### Matching a chosen Young's modulus within crystals of four elements

Aim: among 9 crystals of four elements, find one with a Young's modulus of 67 GPa, within 6 GPa. Candidates are calculated one by one with SevenNet-0 in SevenNet 0.13.0.

Earlier calculations give the formation energy of each candidate, as listed below.

| candidate | formation energy (eV/atom) |
|---|---|
| Al4BSbAs4 (Imm2) | −0.2607 |
| Ti4NiPt3Ge4 (P-43m) | −0.8369 |
| HfGeSn2O8 (Cm) | −2.0729 |
| Co2Cu4PdPt (P4mm) | 0.0365 |
| HfCo2MoSi2 (Pmc2_1) | −0.7491 |
| TaNbCN (P3m1) | −0.7561 |
| KLaHf2O6 (P4/mmm) | −3.3322 |
| LaLuAl2O6 (P4/mmm) | −3.2522 |
| ZrHfNi6B (P4mm) | −0.4914 |

In earlier results for crystals of four elements, the Young's modulus was mostly lower where the formation energy was higher. This rule, limited to crystals of four elements, informs the selection.

The search starts with HfGeSn2O8, whose Young's modulus comes out at 130 GPa. Above the target, so the search moves to a higher formation energy. Ti4NiPt3Ge4, with −0.8369 eV/atom, gives 69 GPa. This is the crystal that was looked for, so the search ends here.